## Finding the biaxial strain in the (0001) plane that gives ZnTe (wurtzite) a chosen band gap

We want the band gap of ZnTe (wurtzite) to come to 1.019 eV, within 0.009 eV, and ask which biaxial strain in the (0001) plane achieves this. The answer comes from PBE calculations in FLEUR. The choice is restricted to 0, +0.8, +1.6 and +2.4 %, since these are the only settings at which a run can be made.

Starting at 0 %, we find 1.098 eV. Starting at an end of the range gave a value that was too high. That leaves a single direction to search in, and the next choice is +0.8 %. It yields 1.070 eV. A linear estimate from the last two runs puts the target near +2.26 %. The nearest setting we can use is +2.4 %, and it gives 0.927 eV. The last two points, joined by a straight line, reach the target at about +1.37 %. At +1.6 %, the nearest setting, the result is 1.013 eV. This is within the tolerance, and the search ends here after four runs.